The candidates are 10 crystals of space group R3m. The goal is a volume per atom of 13.47 Å³, within 0.60 Å³. Each candidate is calculated separately with PBEsol in VASP 6.6.1.

For all candidates, the mean atomic mass is known in advance. It is listed in the following table.

| candidate | mean atomic mass (u) |
|---|---|
| HfNbPb2O6 | 78.2 |
| Sn6BiAs | 124.5 |
| MgZn2In2O6 | 43.7 |
| Ag3Au3Sb2 | 144.8 |
| Ga4SbAs3 | 78.2 |
| GeSn4Te4Se | 113.7 |
| AlBBiAs | 80.4 |
| Zn5TeSeS3 | 63.0 |
| NaAsTeSe | 76.1 |
| LaZnFeO4 | 46.3 |

For crystals of space group R3m, earlier results show a trend. Where the mean atomic mass is higher, the volume per atom is mostly larger. The choice of candidates follows this trend.

Zn5TeSeS3 is calculated first. It gives 21.51 Å³.

The result lies above the target. The search moves to a lower mean atomic mass. The next candidate is MgZn2In2O6, with 43.7 u. It yields 12.78 Å³.

From the two latest results, a linear estimate puts the target at a mean atomic mass of 45.2 u. The next candidate is LaZnFeO4, whose mean atomic mass is 46.3 u. The calculation gives 13.43 Å³.

Its result matches the target of 13.47 Å³ within the tolerance. This crystal is the one sought.